On the biaxial strain in the (0001) plane required for a prescribed density of Bi4TeSe3 (R-3m)

The question addressed here is at which biaxial strain in the (0001) plane the density of Bi4TeSe3 (R-3m) reaches 8.789 g/cm³, within 0.004 g/cm³. It is answered by PBEsol calculations in VASP. The set of settings at which runs are possible is limited to -1, 0, +1 and +2 %.

At 0 %, the first calculation yields 8.843 g/cm³. The current value is too high. It is known that stretching a crystal usually lowers its density. The search therefore moves to +1 %, which yields 8.816 g/cm³. The straight line through the two most recent results meets the target at roughly +2.0 %. At +2 %, the nearest setting that can be used, the calculation gives 8.788 g/cm³. The result is within the tolerance, so the search is complete after three runs.